Which biaxial strain in the (100) plane brings SiGeSn2 (Pmm2) to the wanted mean nearest-neighbour distance?

Our target is a mean nearest-neighbour distance of 2.5497 Å for SiGeSn2 (Pmm2), within 0.0010 Å. We vary the biaxial strain in the (100) plane and calculate each setting with r2SCAN in VASP. At present the workflow accepts just the settings -0.75, 0, +0.75 and +1.5 %.

At 0 %, the first calculation yields 2.5582 Å.
The result so far is too high. Since stretching a crystal usually moves its atoms apart, the search moves to -0.75 %, which gives 2.5498 Å.
This lies within the tolerance, and the search closes after two runs.